Which of 12 crystals that contain lead has a shear modulus of 57.2 GPa, within 2.0 GPa? To answer this, the shear modulus of one candidate after another is calculated with MACE-MPA-0 in MACE 0.3.16. Previous calculations supply the formation energy of all candidates, as shown in the table below.

```json
[
  {"candidate": "HfSiGePbO8 (P2)", "formation energy (eV/atom)": -2.170},
  {"candidate": "CaZr2Pb2 (P4/nmm)", "formation energy (eV/atom)": 0.032},
  {"candidate": "HfTaPb2O6 (Fm-3m)", "formation energy (eV/atom)": -2.467},
  {"candidate": "SrPbO3 (cubic perovskite)", "formation energy (eV/atom)": -1.769},
  {"candidate": "RuPbO4 (Cmmm)", "formation energy (eV/atom)": -1.015},
  {"candidate": "Pb5Se4S (I4/mmm)", "formation energy (eV/atom)": -0.567},
  {"candidate": "PbSe (rock salt)", "formation energy (eV/atom)": -0.576},
  {"candidate": "LaPb2Bi (P4/mmm)", "formation energy (eV/atom)": -0.502},
  {"candidate": "LuTaPb2O6 (R3)", "formation energy (eV/atom)": -2.488},
  {"candidate": "Li4ZrPbO6 (C2)", "formation energy (eV/atom)": -2.181},
  {"candidate": "NaLaPb2O6 (P4/mmm)", "formation energy (eV/atom)": -1.688},
  {"candidate": "Sn9Pb3O16 (C222)", "formation energy (eV/atom)": -1.362}
]
```

Among crystals that contain lead, a higher formation energy has mostly gone together with a lower shear modulus in earlier results, and the search uses this as a guide.

1. Starting with Pb5Se4S, we obtain 22.1 GPa.
2. The result lies below the target, so the next choice is SrPbO3, with a lower formation energy of -1.769 eV/atom. This gives 57.5 GPa.

Its result matches the target of 57.2 GPa within the tolerance, so the search stops after two runs with this crystal.